# Finding the pressure that gives AlAgSeO (Pmm2) a wanted lattice parameter b

For AlAgSeO (Pmm2), we look for the pressure that brings the lattice parameter b to 4.5852 Å, within 0.0200 Å. Each setting is calculated with revPBE+D3(BJ), using CP2K. The available settings are 0, 0.5, 1.5 and 2 GPa. Runs at other values are not possible.

Run 1 is at 0.5 GPa. It gives 5.1839 Å. So far the result is too high. From physics we know that pressure usually shortens the lattice parameters. Following that, the next run is at 1.5 GPa, which gives 4.6448 Å. The direction was right but the step too small. A run at 2 GPa gives 4.5928 Å. The result falls within the tolerance. No further runs are needed.

Below is the full list of runs, in the same order as they were made.

| pressure (GPa) | b (Å) |
|---|---|
| 0.5 | 5.1839 |
| 1.5 | 4.6448 |
| 2 | 4.5928 |